Screening elemental crystals for a given minimum optical phonon frequency

Among 13 elemental crystals, which reaches a minimum optical phonon frequency of 30.57 cm⁻¹ to within 5.00 cm⁻¹? Calculations with SIESTA 5.4.2 at the vdW-DF-cx level, one crystal at a time, decide it. From earlier calculations, the candidates have the following volumes per atom:

| candidate | volume per atom (Å³) |
|---|---|
| Rh (P6_3/mmc) | 13.7 |
| Si (I4_1/amd) | 15.5 |
| In (hcp) | 26.7 |
| Mg (hcp) | 22.9 |
| Co (P6_3/mmc) | 10.5 |
| Ru (P6_3/mmc) | 13.5 |
| Ge (I4_1/amd) | 19.3 |
| Tl (hcp) | 29.7 |
| In (I4_1/amd) | 27.5 |
| Cu (hcp) | 11.5 |
| Au (hcp) | 17.6 |
| Sn (I4_1/amd) | 27.9 |
| Cd (hcp) | 21.0 |

Following earlier results for elemental crystals, in which a larger volume per atom mostly came with a lower minimum optical phonon frequency, the choice is made accordingly. The search begins with Co, at 114.24 cm⁻¹. Above the target, hence Cd next, whose volume per atom of 21.0 Å³ is larger. Result: 36.25 cm⁻¹. A linear estimate from the last two results points to a volume per atom near 21.8 Å³, so we take Mg (22.9 Å³), the nearest remaining, and get 153.14 cm⁻¹. Mg took the value further from the target despite its volume per atom, so the rule of thumb has limits here. We continue. Since the value is too high, we pick Tl with its larger volume per atom (29.7 Å³) and obtain 30.02 cm⁻¹. That matches 30.57 cm⁻¹ within tolerance, and this crystal is the one looked for, found after four runs.